Among 11 crystals that contain gallium, a crystal with a Debye temperature of 258 K within 8 K is sought. The Debye temperature is obtained for one candidate after another from r2SCAN+D3(BJ) calculations in VASP 6.6.1.

The table below lists the mean nearest-neighbour distance of each candidate, as known from earlier calculations.

```
candidate      structure  mean nearest-neighbour distance (Å)
AlGaIn2P4           P3m1                                2.417
Ga3AlN4            P-43m                                1.909
GaSb         zinc blende                                2.641
Ga3SbAsP            Imm2                                2.450
Ga3As2P             Imm2                                2.381
Ga2AsP             P-4m2                                2.383
Al3GaSb2As2         Amm2                                2.521
AlGaInAs3           P3m1                                2.470
GaAs         zinc blende                                2.442
GaInSb2             P3m1                                2.696
GaP          zinc blende                                2.350
```

Within crystals that contain gallium, earlier results show a lower Debye temperature for most of those with a larger mean nearest-neighbour distance. This serves as a guide in choosing among the candidates.

The search begins with Ga3AlN4. Its Debye temperature is calculated as 682 K.

To lower the result, the next crystal has a larger mean nearest-neighbour distance: GaSb, at 2.641 Å. Its calculation gives 260 K.

The crystal sought has thus been found after two runs.